Search for the pressure that sets the volume per atom of BaCaZr2O6 (P4/mmm)

We determine, with rigid-ion Morse calculations in LAMMPS 22 Jul 2025, the pressure that brings the volume per atom of BaCaZr2O6 (P4/mmm) to 14.02 Å³ within 0.03 Å³. Calculations are available only at 0, 2.5, 5 and 10 GPa.

At 0 GPa, the first run yields 14.39 Å³.

It is known that pressure lowers the volume per atom. With the value so far too high, the search moves to 2.5 GPa, which yields 14.20 Å³.

The last two runs, joined by a straight line, point to about 4.9 GPa. At 5 GPa, the nearest available setting, the result is 14.03 Å³.

The result lies within the tolerance, so the search stops here.